This section describes a search for the biaxial strain in the (0001) plane at which the calculated density of Hf5NbN6 (P-3m1) equals 13.289 g/cm³ within 0.010 g/cm³. All runs used LDA as implemented in SIESTA. Runs are available at -1, -0.5, 0, +0.5 and +1 % and at no other settings.

The initial setting of 0 % results in 13.425 g/cm³.

Because stretching a crystal usually lowers its density, a result that is too high points towards +0.5 %. The calculation at that setting gives 13.353 g/cm³.

A linear estimate based on the last two points places the target near +0.94 %. We therefore ran at +1 %, the closest setting available, and obtained 13.282 g/cm³.

This lies within the tolerance, and the search ends here.